Here we search for the biaxial strain in the (001) plane that gives MnFeNi2 (Pmmm) a mean nearest-neighbour distance of 2.45 Å, within 0.01 Å, using SevenNet-l3i5 in SevenNet. The choice is limited to -3.6, -2.4, -1.2 and 0 %, the only settings at which runs can be made.

At 0 %, the first result is 2.50 Å. Because stretching a crystal usually moves its atoms apart, a value that is too high points to -1.2 %. That run gives 2.48 Å.

The step helped but was too short. Continuing to -3.6 % gives 2.42 Å. Draw a straight line through the last two results: it hits the target near -2.4 %. The nearest setting we can use is -2.4 %, and it gives 2.45 Å. This meets the target within the tolerance, and the search ends.